From 9 crystals of space group P3m1, a crystal with a minimum optical phonon frequency of 60.97 cm⁻¹, within 2.00 cm⁻¹, was sought. Each candidate was calculated individually with PET-MAD-S 1.6 in UPET 0.3.1. The following table gives the mean atomic mass of each candidate, which was available beforehand.

\begin{tabular}{lr}
\hline
candidate & mean atomic mass (u) \\
\hline
ZrTaNb4N6 & 61 \\
Ca2PCl & 37 \\
Al2InBAs4 & 60 \\
Si7PbC8 & 31 \\
NbW3CN3 & 87 \\
Zn3HgTe2S2 & 90 \\
AlGa4BiN6 & 50 \\
GaIn2As2N & 77 \\
Zn5HgTe5Se & 104 \\
\hline
\end{tabular}

Earlier results for crystals of space group P3m1 showed that those with a higher mean atomic mass mostly had a lower minimum optical phonon frequency. This guided the choice of candidates.

1. The search began with Al2InBAs4, which gave 45.11 cm⁻¹.
2. The value was below the target. A crystal with a lower mean atomic mass, AlGa4BiN6 at 50 u, was calculated next and yielded 37.72 cm⁻¹.
3. Contrary to the expected trend, AlGa4BiN6 gave a value further from the target, which showed that the mean atomic mass was not the sole factor. The search was continued. The next candidate, Si7PbC8, was chosen for its lower mean atomic mass of 31 u, because the previous value was too low. It gave 61.22 cm⁻¹.

The search was concluded with Si7PbC8, which yielded 61.22 cm⁻¹ after three runs.